We want the share of Fe replaced by Co that brings the lattice parameter c of FeMoB (P-62m) to 3.184 Å, with a tolerance of 0.005 Å. To find it, we run calculations with MACE-MPA-0 in MACE 0.3.16 at several settings. The available settings are limited to 0, 33.3, 66.7 and 100 %.

Our first try is at 100 %, and it comes out at 3.250 Å. We began at one end of the range and got a value above the target. The search can only continue in one direction now. Trying 33.3 % gives 3.184 Å. We are within the tolerance now, and the search stops.